Suppose we want the minimum direct gap of In3BiO6 (R3) to be 2.339 eV, within 0.010 eV. At which biaxial strain in the (0001) plane does this happen? We find out through calculations with PBEsol, run in GPAW 26.7.0. Only -1, 0, +1 and +2 % are available as settings for the runs, and any answer must be chosen from among them.

To get started, we calculate at +2 % and obtain 2.135 eV. Since the first run sat at the edge of the available settings and its value was too low, all remaining candidates lie on one side. Of these, 0 % comes next, and it gives 2.268 eV. A linear estimate from the last two runs points to roughly -1.1 %. The nearest setting we can use is -1 %, which gives 2.340 eV. The result lies within the tolerance, which means the search is finished. Reaching 2.339 eV took three runs.